Among 8 crystals of space group P-6m2, find one with a maximum zone-centre phonon frequency without LO shift of 298.1 cm⁻¹ (tolerance 20.0 cm⁻¹). Calculations: PET-OMAD-S in UPET, one candidate per run. Each candidate's volume per atom, from earlier calculations:

\begin{tabular}{lr}
\hline
candidate & volume per atom (Å³) \\
\hline
TiTaN2 & 10.080 \\
Li6GaCu & 15.448 \\
HfNb3 & 18.809 \\
HfTi2NbN4 & 10.100 \\
Al5Hg & 17.533 \\
Rb3Ag3Bi2 & 34.002 \\
LaYO3 & 20.671 \\
NbRuCN & 11.803 \\
\hline
\end{tabular}

The choice uses a trend from earlier results for crystals of space group P-6m2: where the volume per atom is larger, the maximum zone-centre phonon frequency without LO shift is mostly lower.

First up: HfNb3, giving 216.4 cm⁻¹. Too low. A smaller volume per atom should help, so the next candidate is Li6GaCu, with a volume per atom of 15.448 Å³. It gives 428.1 cm⁻¹. Joining the last two results by a straight line, the target falls at a volume per atom of about 17.512 Å³. Next is Al5Hg, at 17.533 Å³: 300.0 cm⁻¹. This hits the target: Al5Hg at 300.0 cm⁻¹, after three runs in total.